### Notes on biaxial strain in the (001) plane and the target density of Al2GaInO6 (Cm)

Target: a density of 5.01 g/cm³ for Al2GaInO6 (Cm), within 0.01 g/cm³. To get there, the biaxial strain in the (001) plane is changed and each run is calculated in Quantum ESPRESSO with PBE. The available settings are -1, 0, +1 and +2 %, and no others can be run.

The first setting tried is 0 %, which gives 5.07 g/cm³.

Stretching a crystal usually lowers its density. With the value too high, that points to +1 % as the next setting. Result: 5.01 g/cm³.

Target reached, and the search ends after two runs.